Tuning the mean nearest-neighbour distance of W2MoN3 (Amm2) by biaxial strain in the (001) plane

The target is a mean nearest-neighbour distance of 2.1720 Å for W2MoN3 (Amm2), within 0.0020 Å. We calculate with r2SCAN in VASP to locate the biaxial strain in the (001) plane that gives it. Runs are available at -1, 0, +1 and +2 % and at no other setting.

A first calculation at +1 % gives 2.1876 Å. It is known that stretching a crystal usually moves its atoms apart. As the present result is too high, the search continues with 0 % and finds 2.1792 Å.

The linear estimate from the last two runs points to about −0.9 %, so we run at −1 %, the closest available setting. It yields 2.1680 Å. The search ends without a suitable setting. The target of 2.1720 Å lies between the results for −1 % and 0 %, which are neighbours, but neither falls within the tolerance. The closest is −1 %, with 2.1680 Å, and a straight line between the two results reaches the target at about −0.6 %.